Zn4SeS3 (P3m1): finding the right biaxial strain in the (11-20) plane for a target density

Here's the question. At what biaxial strain in the (11-20) plane does the density of Zn4SeS3 (P3m1) reach 4.533 g/cm³, within 0.004 g/cm³? We answer it with PBEsol calculations in VASP 6.6.1. Runs are possible at 0, +0.5, +1 and +1.5 %. That's the full list.

First run: +0.5 %. Result: 4.502 g/cm³. Our value is too low. Because stretching a crystal usually lowers its density, the next step is 0 %. It gives 4.530 g/cm³. That is inside the tolerance. We end the search after two runs.